**The volume per atom of Sc2AlN3 (Immm) as a function of the strain along [001] under uniaxial stress**

We want to find the strain along [001] under uniaxial stress at which the volume per atom of Sc2AlN3 (Immm) reaches 10.35 Å³, within 0.01 Å³. To answer this, we run PET-MAD-S 1.6 calculations in UPET. Calculations can be run only at the settings -0.5, 0, +0.5 and +1 %.

A first run at +1 % gives a value of 10.42 Å³. The result is too high. Physics helps with the next choice here: stretching a crystal usually gives it more volume. Following this, we move to 0 %, which gives 10.35 Å³. This value is close enough to the target, so the search is finished.